### Finding the biaxial strain in the (001) plane that gives CoF2 (rutile) a target mean nearest-neighbour distance

The question here is at which biaxial strain in the (001) plane the mean nearest-neighbour distance of CoF2 (rutile) reaches 1.951 Å, within 0.001 Å. We answer it with LDA calculations in SIESTA 5.4.2. Runs can be done at -1.6, -0.8, 0 and +0.8 %, but not at any setting in between or beyond.

The first run, at 0 %, gives 1.955 Å.

So far the value is too high. Since stretching a crystal usually moves its atoms apart, the next setting to try is -1.6 %, which gives 1.943 Å.

From a straight line through the two latest results, the target should be reached at about -0.53 %. Running at -0.8 %, the nearest option, gives 1.950 Å.

This lies within the tolerance, and we stop here after three runs.